Using LDA (VWN) in FLEUR, we look for the biaxial strain in the (0001) plane at which RbYS2 (R-3m) has a band gap of 2.005 eV, give or take 0.008 eV. All structures were first relaxed with PBEsol and then used as they were. In this workflow the setting can take the values -0.8, 0, +0.8 and +1.6 % and nothing in between.

At 0 %, the first calculation gives 2.067 eV. The result lies above the target. A second run at -0.8 % is needed to find the direction, and it gives 2.010 eV. With that, the target is reached within the tolerance and the workflow stops.